The task: find the biaxial strain in the (001) plane that gives WSe3 (P-42_1m) a strain normal to the plane of -0.6 %, within 0.1 %. We calculate with PBE+D3(BJ) in VASP 6.6.1. The runs exist for -1.6, -0.8, +0.8 and +1.6 %, and for no other settings.

The first run, at -0.8 %, gives 0.3 %. Physics points the way here: a crystal that is stretched in a plane usually gets thinner across it. With the value too high, we pick +0.8 %. The result is -0.3 %.

The linear estimate from the last two runs is about +1.60 %. The nearest setting we can use is +1.6 %. The result is -0.6 %. This is close enough. We end the search here.